Finding the biaxial strain in the (001) plane that gives Y2Sc2InN5 (I4/mmm) a target density

We search for the biaxial strain in the (001) plane at which the density of Y2Sc2InN5 (I4/mmm) reaches 5.93 g/cm³ within 0.01 g/cm³, computing each run with PBEsol in VASP. Runs are possible only at -2.4, -1.6, -0.8 and 0 %, and the search therefore stays within this set.

At 0 %, the first calculation yields 5.86 g/cm³. The current value is too low. Since stretching a crystal usually lowers its density, the search moves to -0.8 %, which gives 5.93 g/cm³. That meets the tolerance, so no further run is needed.